Which of the crystals that contain nitrogen has the required effective electron mass?

Worked exercise: from a list of 10 crystals that contain nitrogen, identify one with an effective electron mass of 0.228 mₑ, give or take 0.008 mₑ. The calculations use optB88-vdW in CP2K 2026.2 and are done one by one. The crystal structures had been relaxed beforehand with PBE. For each candidate the minimum direct gap has been calculated before, and the values are listed in the table.

| candidate | structure | minimum direct gap (eV) |
|---|---|---|
| Al2GaB2N5 | R3m | 3.496 |
| HfGe5N8 | I-4 | 1.158 |
| Al4PN3 | Pm | 0.624 |
| Sc5InN6 | Cmmm | 0.565 |
| Zr3Sn3N8 | Imm2 | 0.943 |
| GaInBN3 | P3m1 | 0.766 |
| Sc5InN6 | C2/m | 1.601 |
| Si3Ge3N8 | R3 | 2.959 |
| Zr3Hf3N8 | Imm2 | 0.936 |
| InBN2 | R3m | 0.817 |

For crystals that contain nitrogen, earlier results indicate that the effective electron mass is mostly larger where the minimum direct gap is larger. We let this steer the search.

The search opens with GaInBN3, which gives 0.162 mₑ.

That is too low, so we turn to a crystal with a larger minimum direct gap: Sc5InN6 (C2/m), whose minimum direct gap is 1.601 eV. It gives 0.360 mₑ.

The straight line through the last pair of results reaches the target at a minimum direct gap of about 1.044 eV. We therefore take Zr3Sn3N8, whose minimum direct gap is 0.943 eV, and find 0.224 mₑ.

That matches the target of 0.228 mₑ, so this crystal is the one sought.